The strain along [11-20] under uniaxial stress at which Si5GeC6 (P3m1) reaches a given uniaxial stress

For Si5GeC6 (P3m1), the question is which strain along [11-20] under uniaxial stress brings the uniaxial stress to 13.099 GPa, within 1.000 GPa. Runs with LDA in VASP settle it. For this question the available settings are -3, -1.5, +1.5 and +3 %, and the answer must be drawn from among them.

A first calculation at −1.5 % yields −7.136 GPa.

It helps here to recall that more stretching needs more tensile stress. The value obtained so far is too low, so the next run uses +1.5 %, on the side this indicates, and yields 6.642 GPa.

A linear estimate from the last two runs places the target near +2.9 %. We take the nearest available setting, +3 %, and obtain 12.757 GPa.

The result meets the target of 13.099 GPa within the tolerance, which ends the search after three runs.